## Finding the biaxial strain in the (0001) plane at which GaAgO2 (R-3m) reaches a chosen mean nearest-neighbour distance

At what biaxial strain in the (0001) plane does the mean nearest-neighbour distance of GaAgO2 (R-3m) come to 2.045 Å, within 0.001 Å? Calculations with PBEsol in SIESTA 5.4.2 will settle this. The calculations are limited to a fixed set of settings, namely 0, +0.75, +1.5 and +2.25 %, and no values in between are available.

Starting at 0 %, we find 2.029 Å.
The value so far is too low. Since stretching a crystal usually moves its atoms apart, the next setting should lie on the side this indicates, and so we take +0.75 %, which gives 2.034 Å.
A linear estimate from the last two runs puts the target at roughly +2.40 %. The nearest setting is +2.25 %, which gives 2.045 Å.
That meets the tolerance, and we can stop after three runs.